Here we search for the strain along [0001] under uniaxial stress that brings the transverse strain of LiAgCl2 (R-3m) to −0.38 %, to within 0.04 %. Each trial is a calculation with MACE-MPA-0+D3(BJ) in MACE. Only -1, -0.5, +0.5 and +1 % are available as settings for the runs, and any answer must be chosen from among them.

To get started, we calculate at −1 % and obtain 0.37 %. With a value that is too high, we can use what physics tells us to pick the next setting. In this case a crystal that is stretched in one direction usually shrinks across it, which points toward +0.5 %, and that setting gives −0.19 %.

Using a straight line through the last two points, we estimate that the target lies at about +1.01 %. The run at +1 %, the nearest available setting, yields −0.37 %. This is close enough to −0.38 % to count as a match, so no further runs are needed. In total we made three runs.